For AlSe (single layer), the strain along a shortest lattice vector under uniaxial stress is varied until the band gap reaches 3.040 eV within 0.006 eV. All runs use GLLB-SC in GPAW. Before these calculations, all structures had been relaxed with r2SCAN. The workflow accepts -0.75, 0, +0.75 and +1.5 % as settings and no others.

The search starts at 0 %, where the result is 2.997 eV. With one result too low and no direction known, the next run goes to +1.5 %. It gives 2.908 eV. The last two runs define a straight line that meets the target at about -0.72 %. The nearest possible setting, -0.75 %, yields 3.037 eV. This is within the tolerance of the target, and the search ends after three runs.